Locating the pressure at which Pt4SiGe (C2/m) attains a given lattice parameter c

To establish the pressure that gives Pt4SiGe (C2/m) a lattice parameter c of 7.269 Å (tolerance 0.004 Å), a series of PBEsol calculations was performed with the unnamed code. Runs are available at 0, 1.5, 3 and 6 GPa and at no other settings.

At 3 GPa, the initial run gave a value of 7.249 Å. The next setting, 0 GPa, was selected on physical grounds: the value so far was too low, and pressure usually shortens the lattice parameters. This run gave 7.292 Å. A straight line through the last two points reaches the target at about 1.6 GPa. The nearest available setting is 1.5 GPa, which gave 7.270 Å. With this value inside the tolerance, the search was concluded.